## Searching crystals that contain gallium for a target bulk modulus

There are 12 crystals that contain gallium to choose from. We want a bulk modulus of 48.2 GPa, with a tolerance of 5.0 GPa. MACE computes one candidate at a time with MACE-MPA-0. The table gives the formation energy for each candidate. These values come from earlier calculations.

| candidate | formation energy (eV/atom) |
|---|---|
| LiGaNiCl6 (P-31c) | -1.085 |
| AlGa2Ag3O6 (C2/m) | -1.612 |
| Al2Ga6As7N (P3m1) | -0.318 |
| AlGaIn2O6 (Imm2) | -2.118 |
| GaAlP2 (P3m1) | -0.526 |
| Al2Ga2InSb5 (Imm2) | -0.152 |
| AlGaAg2Te4 (I-4) | -0.357 |
| Sc2AlGaO6 (P-6m2) | -3.129 |
| Ga3InB2P6 (C2) | -0.194 |
| AlGa4In3As8 (R3m) | -0.301 |
| ZnGa4CdO8 (F-43m) | -1.855 |
| AlGa4P5 (I-4) | -0.470 |

The choice rests on earlier results for crystals that contain gallium. There, a higher formation energy mostly comes with a lower bulk modulus.

The search begins with AlGa4In3As8. It gives 56.6 GPa. This is too high. So a crystal with a higher formation energy comes next. That is Al2Ga2InSb5, with a formation energy of -0.152 eV/atom. It gives 48.7 GPa. This crystal fits. The search is complete after two runs.